For ZrHfNbS6 (Cm), the aim is a lattice parameter c of 8.310 Å within 0.002 Å, reached by varying the share of S replaced by P. The runs use PBE+D3(BJ) in VASP. Runs can be carried out at 0, 5.56, 8.33 and 16.67 %, and at no other setting.

The search begins at 8.33 %, where the result is 8.344 Å.
As the value exceeds the target and the direction of change is not yet known, a further run at 5.56 % is made. It yields 8.355 Å.
The last two runs, joined by a straight line, point to roughly 16.9 %. At 16.67 %, the closest setting that can be used, the result is 8.311 Å.
With the result inside the tolerance, the search is complete after three runs.